For TaNbAl2O8 (Cm), I searched for the biaxial strain in the (010) plane that gives an effective hole mass of 2.908 mₑ within 0.020 mₑ, using PBE in VASP. There are no runs outside -2, -1, 0 and +2 %, so intermediate settings cannot be checked.

The initial calculation at −1 % gives 2.857 mₑ. The value is below target. To find the direction, a second run at +2 % gives 3.175 mₑ. The target is bracketed by −1 % and +2 %. At 0 %, between the two, the result is 2.946 mₑ. Neither −1 % nor 0 % gets within the tolerance, although the two are neighbours and their results enclose 2.908 mₑ. Closest: 0 % (2.946 mₑ). If the value varied linearly between them, the target would be reached at about −0.4 %.

Each run mentioned above is listed below, in the order it was performed.

```
strain (%)  hole mass (mₑ)
−1                   2.857
2                    3.175
0                    2.946
```